Solution: choosing the biaxial strain in the (001) plane that gives Cd2HgTe3 (C222) its wanted band gap

For Cd2HgTe3 (C222), find the biaxial strain in the (001) plane at which the band gap comes to 0.23 eV within 0.01 eV. Each run is a calculation with r2SCAN+rVV10 in VASP 6.6.1. The crystal structures were relaxed beforehand with another method, PBE. Results can be obtained for 0, +1, +2 and +3 %, and for no other settings.

At 0 %, the first run gives 0.43 eV. At the outermost setting the value was already too high. The remaining settings therefore all lie on one side, and +1 % comes next, giving 0.36 eV.

Next comes +3 %, the available setting nearest to +2.9 %, where a straight line through the last two runs reaches the target. It gives 0.24 eV. Since this lies within the tolerance of the target value, no further runs are needed.